**Search among crystals of four elements for a target volume per atom**

The question was which of 10 crystals of four elements has a volume per atom of 14.8 Å³, within 0.3 Å³. We calculated the volume per atom for one candidate at a time with r2SCAN+SOC in the unnamed code. The mean atomic mass was already known for every candidate and is listed below.

```json
[
  {"candidate": "SrCuTeF", "structure": "P4/nmm", "mean atomic mass (u)": 74.4},
  {"candidate": "CdHgSnSe3", "structure": "P3m1", "mean atomic mass (u)": 111.4},
  {"candidate": "In4SbAsP2", "structure": "R3m", "mean atomic mass (u)": 89.7},
  {"candidate": "Cu2ZnSnSe4", "structure": "I-42m", "mean atomic mass (u)": 78.4},
  {"candidate": "AlGa3As3P", "structure": "Pmm2", "mean atomic mass (u)": 61.5},
  {"candidate": "Al2InAs2P", "structure": "P3m1", "mean atomic mass (u)": 58.3},
  {"candidate": "Ga7Sb3As2P2", "structure": "P1", "mean atomic mass (u)": 76.1},
  {"candidate": "In2AgAuS4", "structure": "I-4", "mean atomic mass (u)": 82.8},
  {"candidate": "Al2InSb2As", "structure": "Cm", "mean atomic mass (u)": 81.2},
  {"candidate": "BaNaZr2O6", "structure": "P4/mmm", "mean atomic mass (u)": 43.9}
]
```

We used a trend from earlier results for crystals of four elements: those with a higher mean atomic mass mostly have a larger volume per atom.

A first calculation for In2AgAuS4 gave 24.3 Å³.

This was too high, so a crystal with a lower mean atomic mass came next: Al2InAs2P, whose mean atomic mass is 58.3 u. It gave 23.8 Å³.

Since the result was too high, we chose BaNaZr2O6, with a lower mean atomic mass (43.9 u). Its result was 14.6 Å³.

This crystal met 14.8 Å³, which ended the search after three runs.